This entry records a search for the biaxial strain in the (001) plane at which SrS (rock salt) attains a Debye temperature of 323.6 K to within 1.0 K, using PBEsol in Quantum ESPRESSO. For this question the available runs cover 0, +1.2, +2.4 and +3.6 % only.

The opening run is made at 0 % and comes out at 336.5 K. Too high at the extreme setting, so the next run moves inward. At +2.4 % the result is 323.4 K. This meets the target: at +2.4 % the value is 323.4 K, found after two runs.